The task is to find, among 10 crystals that contain thulium, one with a maximum zone-centre phonon frequency without LO shift of 187.74 cm⁻¹, within 5.00 cm⁻¹. Candidates are calculated one by one with PET-OMat-S in UPET. We start from earlier calculations of the mean nearest-neighbour distance. The table gives it for every candidate.

```json
[
  {"candidate": "TmInFe2", "structure": "Heusler", "mean nearest-neighbour distance (Å)": 2.82},
  {"candidate": "TmCd", "structure": "CsCl type", "mean nearest-neighbour distance (Å)": 3.20},
  {"candidate": "TmNiP", "structure": "half-Heusler", "mean nearest-neighbour distance (Å)": 2.55},
  {"candidate": "TmP", "structure": "rock salt", "mean nearest-neighbour distance (Å)": 2.79},
  {"candidate": "TmSb", "structure": "rock salt", "mean nearest-neighbour distance (Å)": 3.07},
  {"candidate": "TmHg", "structure": "CsCl type", "mean nearest-neighbour distance (Å)": 3.18},
  {"candidate": "TmNiAs", "structure": "half-Heusler", "mean nearest-neighbour distance (Å)": 2.61},
  {"candidate": "TmCo3Ag2", "structure": "P6/mmm", "mean nearest-neighbour distance (Å)": 2.62},
  {"candidate": "TmMg", "structure": "CsCl type", "mean nearest-neighbour distance (Å)": 3.24},
  {"candidate": "TmAs", "structure": "rock salt", "mean nearest-neighbour distance (Å)": 2.87}
]
```

For crystals that contain thulium, mean nearest-neighbour distance and maximum zone-centre phonon frequency without LO shift mostly move in opposite directions in earlier results. A larger mean nearest-neighbour distance thus points to a lower maximum zone-centre phonon frequency without LO shift. This rule is limited to crystals that contain thulium. TmSb is calculated first and gives 130.33 cm⁻¹. The result is below the target, so we pick a crystal with a smaller mean nearest-neighbour distance. This is TmInFe2, with 2.82 Å. It yields 186.64 cm⁻¹. Its result lies within the tolerance of the target value, 187.74 cm⁻¹. This crystal is the one sought.